At what biaxial strain in the (001) plane does the minimum direct gap of ZrHf2TiO8 (C2/m) come to 2.525 eV, within 0.007 eV? Calculations with PBE in Quantum ESPRESSO 7.5 answer this. The available settings are limited to -2.25, -1.5, -0.75 and 0 %.

The first run, at -1.5 %, gives 2.577 eV. Too high so far. To see which way the value moves, we make a second run at -0.75 %, which gives 2.529 eV. That is within the tolerance, so the search ends here.